**Searching among crystals that contain caesium for a chosen effective electron mass**

Calculations with MS2 in VASP 6.6.1, made one candidate at a time, are used to find which of 12 crystals that contain caesium reaches an effective electron mass of 0.437 mₑ, within 0.010 mₑ. Here are the candidates alongside their band gap, as found in earlier calculations.

```
candidate          structure  band gap (eV)
CsSnIBrCl               Pmmm          0.318
CsBiS2                  R-3m          1.475
CsLaS2                  R-3m          2.780
Cs2O                    R-3m          1.081
Cs2Y2S3O                  Pm          2.325
Cs2AgBiCl6             Fm-3m          1.946
CsLuS2                  R-3m          2.309
CsYS2                   R-3m          2.531
Cs2HI                 P4/mbm          3.389
CsCl               CsCl type          5.862
Cs2SnSe3                C2/m          2.317
CsPbCl3     cubic perovskite          2.219
```

The choice is guided by what earlier results show for crystals that contain caesium: those with a larger band gap mostly also have a larger effective electron mass.

Beginning with CsPbCl3, we obtain an effective electron mass of 0.278 mₑ.

Since the value is below the target, a crystal with a larger band gap comes next. Cs2HI, whose band gap is 3.389 eV, yields 0.703 mₑ.

A straight line through the last two points suggests a band gap near 2.657 eV. Of those left, CsLaS2 (2.780 eV) comes closest, and yields 0.587 mₑ.

Too high, so we turn to a smaller band gap, choosing CsLuS2 (2.309 eV), which gives 0.443 mₑ.

That settles it: this is the crystal that meets the target of 0.437 mₑ.